## Screening crystals that contain bromine for a target minimum direct gap

Which of 10 crystals that contain bromine has a minimum direct gap of 3.37 eV, to within 0.10 eV? We calculate the minimum direct gap for one candidate at a time, using r2SCAN in VASP. From earlier calculations we already know the formation energy of each candidate:

```
candidate    structure  formation energy (eV/atom)
Cs2SnBr4Cl2     I4/mmm                     -1.6391
TlCu2Br3          Cmcm                     -0.6620
Na2YAgBr6        Fm-3m                     -1.6201
Ag3SBr              R3                     -0.2832
CsPbI2Br          Pmmm                     -1.3853
Na4Br3Cl         Pm-3m                     -1.9455
K2PdBr4         P4/mmm                     -1.4536
CsPbBr3           Pnma                     -1.6165
ZnBe2Br6          C222                     -1.0941
Na3BrCl2         P-6m2                     -1.9799
```

In earlier results for crystals that contain bromine, the formation energy and the minimum direct gap mostly move in opposite directions, with a higher formation energy going with a smaller minimum direct gap. This tells us which candidate to pick.

1. The first candidate is Na2YAgBr6. Its minimum direct gap comes out as 3.64 eV.
2. The result is above the target, so the next candidate should have a higher formation energy. We choose K2PdBr4, with -1.4536 eV/atom, and get 1.43 eV.
3. If we draw a straight line through the last two results, the target falls at a formation energy of roughly -1.5998 eV/atom. The closest remaining candidate is CsPbBr3 (-1.6165 eV/atom), which gives 3.39 eV.

This is within the tolerance, so this crystal is the one we were looking for.